### Finding the pressure at which H2C5S2N2 (P2_1/c) reaches a target volume per atom

At which pressure does the volume per atom of H2C5S2N2 (P2_1/c) reach 10.96 Å³, within 0.10 Å³? This question is answered by calculations with rVV10 in the unnamed plane-wave code. Runs are available at 0, 2, 4 and 6 GPa and at no other settings.

We begin at 0 GPa and obtain 12.73 Å³. The value obtained so far is too high. Since pressure lowers the volume per atom, the next run uses 4 GPa, which gives 10.96 Å³. Since this is within the tolerance, the search is complete.